Setting the volume per atom of Ga2CdS4 (I-4) by varying the pressure

Our question concerns Ga2CdS4 (I-4): which pressure yields a volume per atom of 19.808 Å³ within 0.100 Å³? We proceed by running PET-OMAD-S calculations in UPET. Since calculations could be done at 0, 1.5, 3 and 6 GPa only, the question must be answered among these values.

Starting at 0 GPa, we find 22.199 Å³. The value so far is too high. Since pressure lowers the volume per atom, the next setting to try is 3 GPa, which gives 20.779 Å³. Drawing a straight line through the last two results, we expect the target near 5.1 GPa. We therefore run at 6 GPa, the closest available setting, and obtain 19.747 Å³. That is close enough to 19.808 Å³, and the search stops after three runs.